At which shear strain between [0001] and [1-100] does the band gap of GaAs (wurtzite) come to 0.89 eV, within 0.01 eV? Calculations with v2-sregTM, run in VASP, are used to settle this. These calculations start from structures relaxed in a preceding step with HSE06. The available settings are 0, +1.8, +3.6 and +5.4 %, and runs at any other setting are not possible.

Starting at +5.4 %, the workflow obtains 0.77 eV. With the starting setting at the edge of what is available and its result below the target, the search can only proceed in one direction. It moves to +1.8 %, where the calculation returns 0.87 eV.

The value approached the target but did not reach it, so the next run is made further along, at 0 %, giving 0.89 eV. This result lies within the tolerance around the target of 0.89 eV, so the search stops here after three runs.